Screening films that contain bismuth for a target ionisation energy

Among 12 films that contain bismuth, one with an ionisation energy of 4.31 eV within 0.10 eV is sought. r2SCAN calculations in VASP, one candidate at a time. Structures were relaxed beforehand with PBEsol.

Below are the band gaps of all candidates, as calculated earlier.

\begin{tabular}{lrrr}
\hline
candidate & crystal structure & film & band gap (eV) \\
\hline
Bi2Sb2Te3S3(010) & Cm & 4.1 Å & 1.7 \\
Bi2O3(0001) & R-3c & 4.6 Å & 2.2 \\
AlBiO3(11-20) & R3c & 10.7 Å & 2.5 \\
Al2BiAs(11-20) & R3m & 4.2 Å & 1.8 \\
Sr2Zn2BiAsF2(100) & – & 8 Å, Bi at the surface & 0.3 \\
BiSbTe4(010) & C2/m & 9.2 Å & 0.2 \\
In5Bi2Sb3(110) & – & 12 Å, Bi at the surface & 0.8 \\
Y2ScBiN4(11-20) & – & 8 Å, Bi at the surface & 1.6 \\
Bi2Se2O(100) & P4/nmm & 8.1 Å & 1.0 \\
Sc2BiSeBrO3(101) & – & 7 Å, Se at the surface & 2.9 \\
LiBiTeSe(100) & Pmn2\_1 & 6.7 Å & 0.7 \\
TlBiTeSe(11-20) & R3m & 8.7 Å & 1.1 \\
\hline
\end{tabular}

Previous results for films that contain bismuth mostly pair a larger band gap with a higher ionisation energy, and candidates are chosen accordingly.

TlBiTeSe(11-20) first. Its ionisation energy comes out as 4.73 eV. Above the target, so a smaller band gap is tried next. In5Bi2Sb3(110), at 0.8 eV, gives 4.33 eV. Close enough to 4.31 eV, so this is the crystal sought.